Target: a band gap of 0.34 eV for Bi2SeO2 (I4/mmm), give or take 0.01 eV. The setting to find is the strain along [001] under uniaxial stress. Calculations are done with PBE in VASP. The available settings are -1.5, -0.75, 0, +0.75 and +1.5 %. There are no runs at any other setting.

The first calculation, at 0 %, yields 0.39 eV.

-1.5 % next, since the result is too high and a single run shows no direction. It gives 0.35 eV. This lies within the tolerance of the target, and the search is done.